Calculations with PBEsol in Quantum ESPRESSO are used to track down the biaxial strain in its plane at which the film height of TiS2 (single layer) comes to 2.772 Å, allowing a margin of 0.006 Å. Because runs can only be performed at 0, +1, +2 and +3 %, the question comes down to choosing among these settings.

At 0 %, the opening run comes out at 2.844 Å. The search began at the edge of the range, where the result turned out too high. That narrowed the options to settings on one side only, and the following run, with +1 %, gives 2.815 Å. That moved in the right direction without quite getting there, and a run further on at +3 % gives 2.756 Å. A straight line through the last two runs reaches the target at about +2.5 %. The nearest available setting is +2 %, which gives 2.785 Å. The search closes without a match. The target of 2.772 Å lies between the results for +2 % and +3 %, two adjacent settings, but both miss by more than the tolerance allows. Of the pair, +2 % comes nearest with 2.785 Å. Interpolating linearly between them puts the target at about +2.4 %.

For reference, all of these runs are collected here in the sequence in which they were made.

```
strain (%)	height (Å)
0	2.844
1	2.815
3	2.756
2	2.785
```